The task is to find which of 14 crystals that contain selenium comes to a minimum direct gap of 3.0 eV, allowing 0.1 eV. The candidates are calculated with TPSS in VASP, one at a time.

The table below lists the formation energy of each candidate, taken from earlier calculations.

```
candidate  structure  formation energy (eV/atom)
Zn2SeS          P3m1                      -0.713
CsAuSe          Cmcm                      -0.726
Mg3SeS2       I4/mmm                      -1.491
MgHgTeSe         R3m                      -0.643
CdSe        wurtzite                      -0.602
Pb3SeS2       I4/mmm                      -0.578
Tl3AsSe3         R3m                      -0.327
Mg2SeS          P3m1                      -1.418
Mg3Te2Se        Imm2                      -1.055
CdPbSe2         R-3m                      -0.556
Cd3TeSeS        P3m1                      -0.510
MgAlSe2I        P2/m                      -0.775
MgCd2Se2S       P3m1                      -0.815
Pb2SeS          P3m1                      -0.473
```

Among crystals that contain selenium, the minimum direct gap has mostly been found to decrease as the formation energy becomes higher in earlier results, so this helped decide which candidate to try next.

Zn2SeS is calculated first, with a result of 1.7 eV.

The value is too low. The next choice is therefore Mg3Te2Se, which has a lower formation energy of -1.055 eV/atom, and its result is 2.4 eV.

A straight line through the two latest results points to a formation energy near -1.348 eV/atom. The remaining candidate closest to this is Mg2SeS (-1.418 eV/atom). The calculation yields 3.0 eV.

The result is within the tolerance, which means this crystal is the answer, found after three runs.